Picking out one of the crystals that contain gallium by its Young's modulus

The search covers 10 crystals that contain gallium, looking for a Young's modulus of 62.9 GPa within 6.0 GPa, and each candidate is calculated individually with MACE-MPA-0 in MACE. Earlier calculations already give the mean nearest-neighbour distance for every candidate, as listed here:

```
candidate    structure  mean nearest-neighbour distance (Å)
YAl3Ga2N6           Cm                                 1.94
AlGa3Bi3P         Pmm2                                 2.64
La4Al3GaO12        R-3                                 2.04
AlGaInP3          Imm2                                 2.43
AlGa2In3As6         P1                                 2.53
AlGaIn2Sb4       P-42m                                 2.74
Ga3In3As4P2         Pm                                 2.49
Ga5InAs3P3          Pm                                 2.42
GaBSbP            P3m1                                 2.18
Al3Ga5As4P4        R3m                                 2.42
```

Among crystals that contain gallium, earlier results indicate that a larger mean nearest-neighbour distance usually goes with a lower Young's modulus. That trend is used to guide the search.

1. Starting with AlGa3Bi3P, the calculation gives 45.4 GPa.
2. As the result lies below the target, the search continues with Ga3In3As4P2, where the mean nearest-neighbour distance is smaller at 2.49 Å, and obtains 71.7 GPa.
3. Drawing a straight line through the two most recent results suggests a mean nearest-neighbour distance near 2.54 Å, so the next candidate is AlGa2In3As6, with 2.53 Å, which yields 65.6 GPa.

Since this meets the target value 62.9 GPa, the search is finished.